Goal: a volume per atom of 32.169 Å³ (within 0.007 Å³) for CsPbBr2F (P4/mmm), reached by changing the strain along [110] under uniaxial stress. Calculations were done with LDA in VASP. Only the settings -2.25, -1.5, -0.75 and 0 % were available for the runs.

Starting at -1.5 %, we obtained 32.222 Å³. Because stretching a crystal usually gives it more volume and the last result was too high, the next setting followed directly: -2.25 %. Its run gave 32.172 Å³. This was within the tolerance, so the search ended after two runs.